## Which strain along [0001] under uniaxial stress gives TiVCN (R3m) the wanted Fermi velocity

For TiVCN (R3m), the strain along [0001] under uniaxial stress giving a Fermi velocity of 4.226 ×10⁵ m/s within 0.007 ×10⁵ m/s is sought by calculation (WC, FLEUR). Structures: relaxed with r2SCAN before these calculations. Runs can be set up at -1.2, 0, +1.2 and +2.4 %. Intermediate settings are not possible.

At +2.4 % the first run gives 4.123 ×10⁵ m/s. The starting setting was the end of the available range, and its value was too low. The search can move in one direction only. Next: +1.2 %, giving 4.179 ×10⁵ m/s. From a linear estimate through the last two points, the target lies at about +0.2 %. The nearest setting available is 0 %, which gives 4.227 ×10⁵ m/s. The target was 4.226 ×10⁵ m/s, and this result is within tolerance. Done.